## Tuning the transverse strain of FeCo2Si6 (P-3m1) by strain along [0001] under uniaxial stress

Aim: find the strain along [0001] under uniaxial stress at which FeCo2Si6 (P-3m1) has a transverse strain of -0.608 % (tolerance 0.060 %). Method: PET-OMat-S, run in UPET. Only -2, -1, +1 and +2 % can be run, and nothing else is available.

Run 1, at -2 %, gives 0.597 %.
As the value is too high and a crystal that is stretched in one direction usually shrinks across it, the search moves to +1 %. This gives -0.263 %.
The last two runs, joined by a straight line, meet the target at roughly +2.2 %. Using +2 %, the nearest available, gives -0.571 %.
This is close enough to -0.608 %, so the search ends here, after three runs.